Finding the share of Ge replaced by C at which SiGe2Sn (Imm2) reaches a set volume per atom

Which share of Ge replaced by C brings the volume per atom of SiGe2Sn (Imm2) to 15.613 Å³, within 0.300 Å³? Calculations with PBE, done in the unnamed plane-wave code, settle this. The choice of setting is limited to 0, 25, 50, 75 and 100 %.

Start at 25 %. The run gives 22.098 Å³. Above the target. One point gives no direction. Second run at 75 %: 16.191 Å³. The step helped, but more is needed. At 100 %, the run gives 14.794 Å³. Between 75 % and 100 % there is no further setting. The target 15.613 Å³ lies between their results. Neither is within the tolerance. We report 75 % as the closest, with 16.191 Å³. A straight line through the two results gives about 85 %.